At which pressure does the density of ZnCu2SnO4 (P4mm) come to 5.88 g/cm³, within 0.03 g/cm³? We answer this with PBE+D3(BJ) runs in VASP 6.6.1. The setup allows runs at 0, 1, 2, 3 and 4 GPa and at no other settings.

We start at 4 GPa and get 6.33 g/cm³. The value so far is too high. Since pressure raises the density, the next run moves to 3 GPa, which gives 6.19 g/cm³. The linear estimate from the last two runs points to 0.8 GPa. We run at 1 GPa, the closest setting we have, and get 5.90 g/cm³. That is within the tolerance. The search takes three runs in total.

Here are the runs from this entry, in the order they ran.

```json
[
  {"pressure (GPa)": 4, "density (g/cm³)": 6.33},
  {"pressure (GPa)": 3, "density (g/cm³)": 6.19},
  {"pressure (GPa)": 1, "density (g/cm³)": 5.90}
]
```